I am searching for the biaxial strain in the (001) plane that brings the density of Al2CuAg (P2/m) to 6.129 g/cm³, within 0.002 g/cm³. Each run is a PBE calculation in VASP. Runs are possible at -2.4, -1.2, 0, +1.2 and +2.4 % and at no other setting.

The first run, at 0 %, gives 6.075 g/cm³. So far the result is too low. I know that stretching a crystal usually lowers its density, so the next setting to try was −2.4 %. It gave 6.133 g/cm³. Target bracketed by −2.4 % and 0 %. Next run at −1.2 %, in between: 6.129 g/cm³. Good enough: the result is within tolerance, and I made three runs in total.